Using VASP with PBEsol, we search for the share of Al replaced by In at which AlP (NiAs type) has a volume per atom of 15.9 Å³, to within 0.2 Å³. Runs can be done at 0, 12.5, 62.5, 75 and 100 %, but not at any setting in between or beyond.

The search begins at 62.5 %, with a result of 19.1 Å³. Since the result is too high and the direction is not yet known, we make a second run at 12.5 %. The result is 16.5 Å³. A straight line through the last two runs reaches the target at about 1 %. The nearest available setting is 0 %, which gives 15.9 Å³. That falls close enough to 15.9 Å³, and the search is done.